### Tuning the volume per atom of KTaO3 (cubic perovskite) by means of the strain along [111] under uniaxial stress

This workflow searches for the strain along [111] under uniaxial stress that brings the volume per atom of KTaO3 (cubic perovskite) to 12.46 Å³ (tolerance 0.01 Å³). Each run is an r2SCAN calculation in the unnamed plane-wave code. The workflow supports runs at the following settings only: -4.5, -3, -1.5 and 0 %.

The first run, at 0 %, gives 12.71 Å³.

Because stretching a crystal usually gives it more volume and the current value is too high, the workflow selects -3 % as the next setting. It returns 12.54 Å³.

A straight line through the last two runs reaches the target at about -4.4 %. The nearest available setting is -4.5 %, which gives 12.46 Å³.

With this value inside the tolerance, the workflow finishes.